### Which pressure brings the mean nearest-neighbour distance of CsGeI2Br (Pmmm) to its target value

The question for this part of the work was at what pressure the mean nearest-neighbour distance of CsGeI2Br (Pmmm) comes to 3.067 Å, within 0.004 Å. We answered it with PW91 calculations in VASP. Our runs are restricted to 0, 0.5, 1 and 2 GPa, which means any answer must come from among these points.

The search opened with a run at 0 GPa, which gave 3.149 Å. Since pressure usually brings the atoms closer together, and the value found so far was too high, the search shifted to 1 GPa, where the result was 3.104 Å. A linear estimate from the latest two points places the target at roughly 1.82 GPa, and the run at the nearest setting, 2 GPa, returned 3.068 Å. That is close enough to the target of 3.067 Å, and no further runs were needed.